Using PBE in Quantum ESPRESSO 7.5, we search for the biaxial strain in the (0001) plane at which the density of BaCd2SeC (P3m1) equals 6.015 g/cm³ within 0.010 g/cm³. The settings you can choose from are -1, 0, +1 and +2 %, and nothing in between can be run.

At 0 %, the first calculation gives 6.171 g/cm³.

At this point the result is too high, and stretching a crystal usually lowers its density. The search therefore continues with +1 %, which yields 6.091 g/cm³.

From a straight line through the last two points, the target should lie near +2.0 %. The closest setting we can use is +2 %, and there the result is 6.015 g/cm³.

That meets the target of 6.015 g/cm³ within the tolerance, and the search ends.

Here are all of these runs together, in the order we carried them out.

```
strain (%)  density (g/cm³)
0                     6.171
1                     6.091
2                     6.015
```